The share of Ga replaced by Al is sought at which GaCdAsS (R3m) has a band gap of 1.98 eV within 0.04 eV. Each run is a B1WC calculation in VASP. Before these calculations, each structure was relaxed with HSE06. The accessible settings are limited to 0, 25, 50, 75 and 100 %.

First run: 50 %, with 1.72 eV.

The value is too low. With only one run, the direction is unknown, so 100 % is tried next and gives 2.08 eV.

A linear estimate from the last two runs puts the target near 86 %. The closest setting available is 75 %, which gives 1.90 eV.

The search ends without a match. Settings 75 % and 100 % are neighbours whose results bracket 1.98 eV, yet both fall outside the tolerance. Closest is 75 %, at 1.90 eV, and a straight line between the two results meets the target near 86 %.